# Search over strain along [110] under uniaxial stress for a chosen band gap of ZrO2 (P4_2/nmc)

The task is to find the strain along [110] under uniaxial stress at which ZrO2 (P4_2/nmc) has a band gap of 3.760 eV, to within 0.010 eV. I use PBE in Elk for the runs. For the structures, I used the result of a relaxation with PBEsol done before these runs. Runs are possible at 0, +1, +2 and +3 %, and at no settings outside this list.

My first run is at 0 % and gives 4.050 eV. Because the first run, at the end of the range, gave a value that was too high, I could only move in one direction. I chose +2 % and obtained 3.863 eV.

The straight line through the last two results crosses the target at about +3.1 %. At the nearest setting, +3 %, I get 3.760 eV. So the answer is +3 %, with 3.760 eV, found in three runs.